We have 17 crystals of space group R3 and want one whose minimum direct gap is 4.031 eV, give or take 0.200 eV. The minimum direct gap is calculated with VASP at the mBJ level, one crystal at a time. Note for beginners: the structures were not relaxed with the same method. That step was done beforehand with r2SCAN.

We can make use of the mean atomic mass, which is known for every candidate and given in this table.

| candidate | mean atomic mass (u) |
|---|---|
| Ru4Si3Ge | 70.1 |
| Li7BiO6 | 25.3 |
| Si5Ge2SnC4 | 37.7 |
| TiCd2SnO6 | 48.7 |
| ScGa5N6 | 39.8 |
| Ga5BN6 | 37.0 |
| Ag6AsPS6 | 67.5 |
| Y2ScGaO6 | 38.8 |
| Sc2GaInO6 | 37.0 |
| La2LuAlO6 | 57.6 |
| Mg2SiGeO6 | 24.5 |
| Y2GaInO6 | 45.8 |
| Sc2AlInO6 | 32.8 |
| Si3Sn3N8 | 39.5 |
| CsZnAs3O6 | 47.2 |
| Mg3SeS2 | 36.0 |
| LiTa2AgO6 | 57.3 |

Among crystals of space group R3, a higher mean atomic mass has mostly gone with a smaller minimum direct gap in earlier results, and this helps us decide what to try next.

We start with Ag6AsPS6, whose minimum direct gap comes out as 2.265 eV. That is too low, so we pick a crystal with a lower mean atomic mass: LiTa2AgO6, whose mean atomic mass is 57.3 u. It gives 2.846 eV. We are below the target, so we go to TiCd2SnO6, whose mean atomic mass is lower at 48.7 u. This gives 3.965 eV. This lies within the tolerance, so we have found our crystal after three runs.